Screening single layers that contain sulfur by effective hole mass

This entry identifies which of 11 single layers that contain sulfur has an effective hole mass of 2.542 mₑ, within 0.090 mₑ. It calculates the effective hole mass for one candidate at a time with PBE+D3(BJ) in VASP. The table below lists the minimum direct gap for each candidate, taken from earlier calculations.

| candidate | minimum direct gap (eV) |
|---|---|
| SiPbCS | 0.5 |
| Mo2Se3S | 1.6 |
| Pt3SnS8 | 1.7 |
| GeSn3Se4S4 | 0.6 |
| Ta2BiPS4O4 | 2.5 |
| In6Te3Se2S | 1.3 |
| Sn5Se7S3 | 0.8 |
| Ga2InSe2S | 2.0 |
| GeS2 | 1.7 |
| Zr2HfSnS8 | 1.2 |
| YInSe2S | 2.0 |

For single layers that contain sulfur, earlier results link a larger minimum direct gap to a larger effective hole mass in most cases. The choice of the next candidate follows this trend.

The search starts with Pt3SnS8, whose effective hole mass comes out at 0.651 mₑ. That is too low, so the next candidate has a larger minimum direct gap: Ga2InSe2S, with a minimum direct gap of 2.0 eV. It gives 2.556 mₑ. The search ends here, after two runs, with this crystal as the answer.